The question is at what share of Ge replaced by Hf the band gap of SiGe2SnO8 (Imm2) equals 1.778 eV, give or take 0.010 eV. Each run is a PBEsol calculation in GPAW. Calculations can be done at 0, 25, 50, 75 and 100 % and at no other setting.

Run one is at 100 % and yields 2.519 eV. Too high on the first run, at the edge of the range. Only one direction is left to search. With 75 %, the result is 2.194 eV.

A straight line through the last two runs reaches the target at about 43 %. The nearest available setting is 50 %, which gives 1.965 eV. A linear estimate from the last two points puts the target near 30 %. We run the closest available setting, 25 %, and get 1.776 eV. Good enough. The search is finished.